At which strain along [0001] under uniaxial stress does the mean nearest-neighbour distance of Li2NbBiO6 (R-3) reach 1.9725 Å, within 0.0006 Å? We answer this with PBEsol calculations in VASP. The setting must come from the list -1.5, 0, +1.5 and +3 %, as these are the only values at which a run is possible.

The first run, at +3 %, gives 1.9807 Å. So far the value is too high. Given that stretching a crystal usually moves its atoms apart, the search turns to +1.5 %, where the calculation yields 1.9764 Å.

A straight line through the last two runs reaches the target at about +0.1 %. The nearest available setting is 0 %, and it gives 1.9723 Å. This meets the target 1.9725 Å within the tolerance and ends the search after three runs.